Calculations with PBE (SIESTA) are used to find the thickness of a film with (100) faces that brings the surface energy of ZrO2 (P4_2/nmc) to 1.7 J/m², within 0.1 J/m². Calculations are available only at the following settings: 5.4, 9.1, 12.7 and 16.3 Å.

The first run, at 12.7 Å, gives 1.3 J/m².
This is below the target. A second run at 16.3 Å establishes the direction and gives 1.2 J/m².
The step went the wrong way. A run on the opposite side, at 9.1 Å, gives 1.4 J/m².
Proceeding in the same direction to 5.4 Å gives 1.7 J/m².
With this result inside the tolerance, the search concludes after four runs.

For reference, the full set of runs is tabulated below in order of execution.

| thickness (Å) | surface energy (J/m²) |
|---|---|
| 12.7 | 1.3 |
| 16.3 | 1.2 |
| 9.1 | 1.4 |
| 5.4 | 1.7 |